Among 11 crystals that contain aluminium, a crystal is sought whose effective electron mass equals 0.33 mₑ to within 0.01 mₑ. Candidates are calculated one after the other with PBEsol in the unnamed plane-wave code. Earlier calculations provide the band gap for each candidate, as given in the following table.

```
candidate           band gap (eV)
ScAl2InN4 (P-42m)            2.32
Al3InSb3As (R3m)             0.51
ScAl2Cu3O6 (C2/m)            2.11
Al2GaInS5O (P1)              1.28
Lu4ScAl2GaO12 (R3)           3.61
AlGa3As2P2 (Cm)              1.17
Al2In4As5P (P3m1)            0.31
AlGaO3 (C2/m)                3.33
YAl2BO6 (R32)                3.23
Mg2TaAlO6 (Fm-3m)            1.65
AlGa2BN4 (P3m1)              2.86
```

The choice is guided by earlier results for crystals that contain aluminium, in which those with a larger band gap mostly also have a larger effective electron mass.

The first crystal calculated is ScAl2InN4, with the result 0.27 mₑ. With the value too low, AlGa2BN4 is chosen next for its larger band gap of 2.86 eV. Its result is 0.30 mₑ. A straight line through the last two results puts the target at a band gap of about 3.40 eV. Of the remaining candidates, AlGaO3 comes nearest (3.33 eV), and it gives 0.31 mₑ. The result lies below the target. Moving to a larger band gap, the next candidate is Lu4ScAl2GaO12, at 3.61 eV, and it gives 0.43 mₑ. After four runs, no crystal satisfying the criterion has been found. The results obtained and the rule that directed the search indicate a band gap in the range from 3.33 eV to 3.61 eV for the wanted crystal. No candidate that has not yet been tried lies in this range. The nearest value recorded is 0.31 mₑ, for AlGaO3.